At which pressure does the mean nearest-neighbour distance of Cu3Au (Cu3Au type) come to 2.65 Å, within 0.01 Å? To answer this, PBE calculations are run in SIESTA 5.4.2 at several settings. No run can be made at settings other than 0, 4, 8, 12 and 16 GPa.

At 0 GPa, the first calculation gives 2.67 Å.

The next setting follows from the fact that pressure usually brings the atoms closer together. Since the value so far is too high, the run is made at 8 GPa, and the result is 2.63 Å.

The last two results define a straight line that reaches the target at about 4.0 GPa. Since the closest setting available is 4 GPa, the next run uses it and gives 2.65 Å.

This value matches 2.65 Å within the tolerance, which ends the search.